Which of 15 crystals that contain cobalt has a net spin moment per atom outside the frozen 4f shells of 0.840 μB, within 0.030 μB? We calculate the net spin moment per atom outside the frozen 4f shells one candidate at a time with PBE in VASP.

Earlier calculations give the volume per atom for each candidate, as the table lists.

| candidate | volume per atom (Å³) |
|---|---|
| Nd6Mg4Co12Pd (Im-3m) | 17.78 |
| NdCo10Si2 (P4/nmm) | 12.27 |
| Tb2InCo2 (P4/mbm) | 20.08 |
| PrCoIrP2 (P3_221) | 17.23 |
| DyCo4P2 (P4_2/mnm) | 12.60 |
| Tm2Fe2CoPb5 (Ibam) | 22.79 |
| Er4MgCo (F-43m) | 25.15 |
| RbNdCoSe3 (Cmcm) | 30.59 |
| Dy2V12Co5 (R-3m) | 14.59 |
| PrGa3Co10 (Fmm2) | 13.21 |
| Tm3Co8Sn4 (P6_3mc) | 16.73 |
| Ho3Co2Si7 (Amm2) | 16.43 |
| Nd3GaCoSe7 (P6_3) | 24.79 |
| Sm5CoRh7Sn15 (Pm) | 21.73 |
| DyCo2AsP (Cmcm) | 15.85 |

Among crystals that contain cobalt, a larger volume per atom mostly goes with a smaller net spin moment per atom outside the frozen 4f shells, according to earlier results. The search uses this to pick candidates.

1. Our first calculation, for Tb2InCo2, yields a net spin moment per atom outside the frozen 4f shells of 0.175 μB.
2. The last value lies below the target, so the next candidate needs a smaller volume per atom. We choose NdCo10Si2 (12.27 Å³), which gives 0.930 μB.
3. The linear estimate through the last two points is a volume per atom of 13.20 Å³. The nearest candidate still open is PrGa3Co10, with 13.21 Å³. The result is 0.837 μB.

The result identifies this crystal as the one sought, which completes the search.